This search targets a melting point of 2941.90 K (within 20.00 K) for Nb (bcc), varying the pressure. All runs use PBEsol in VASP. Melting points come from a machine-learned potential, with a correction to PBEsol. Runs can be performed at 0, 4, 8 and 12 GPa, but not at any intermediate setting.

We start at 0 GPa, which gives 2638.55 K. The first run used an end setting of the range and gave a value that is too low, so only settings on one side remain. We therefore continue with 4 GPa, which gives 2826.20 K.

By a linear estimate the target lies near 6.5 GPa. The nearest setting we can use is 8 GPa, which gives 2945.53 K. That result meets the target of 2941.90 K within the tolerance, and we stop after three runs.